At which biaxial strain in the (001) plane does the volume per atom of ZrTi3Si4 (Pm) come to 15.83 Å³, within 0.02 Å³? Calculations with PET-OMat-S in UPET 0.3.1 answer this. Runs are available only at the following settings: -0.75, 0, +0.75 and +1.5 %.

At 0 %, the starting point, the result is 15.70 Å³. Going to +1.5 % is the natural next step, because the value is too low and stretching a crystal usually gives it more volume. The run at +1.5 % gives 15.97 Å³. From a straight line through the two latest results, the target should be reached at roughly +0.72 %. At +0.75 %, the nearest setting available, the result is 15.84 Å³. This is close enough to 15.83 Å³, so no further runs are needed.